The pressure that gives BaHfTi2O7 (Imma) a chosen change in volume per atom

At which pressure does the change in volume per atom of BaHfTi2O7 (Imma) reach −7.2 %? A deviation of 0.3 % is allowed. The runs use PBEsol in the unnamed plane-wave code. The settings at which a calculation may be performed are restricted to 4, 8, 12 and 16 GPa.

Start at 8 GPa. The result is −4.1 %.

Too high so far. One point cannot show the trend. The next run is at 16 GPa, and it gives −7.4 %. The target is met within the tolerance. That ends the search after two runs.